We searched for the biaxial strain in the (11-20) plane at which the Fermi velocity of CoPdSO (R3m) equals 2.4 ×10⁵ m/s to within 0.1 ×10⁵ m/s. All runs used PBEsol as implemented in VASP 6.6.1. Calculations are available only at -2, -1, 0, +1 and +2 %.

We started at 0 % and obtained 2.9 ×10⁵ m/s. The result exceeded the target. A second run at +1 % was needed to see which way to move, and it gave 2.7 ×10⁵ m/s. A straight line through the last two runs reaches the target at about +2.5 %. The nearest available setting is +2 %, which gave 2.5 ×10⁵ m/s. With 2.5 ×10⁵ m/s at +2 %, the target was reached.